We look for the strain along [010] under uniaxial stress that brings the uniaxial stress of Si2GeN4 (Pm) to 4.679 GPa, allowing a tolerance of 0.900 GPa. The calculations use LDA in GPAW. Calculations are available only at -2, -1, +1 and +2 %, so the answer has to be one of these settings.

The search opens with a run at +2 %, which gives 8.605 GPa.

+1 % is the next choice: the value is too high, and more stretching needs more tensile stress. It yields 4.358 GPa.

This is within the tolerance, so the search ends here.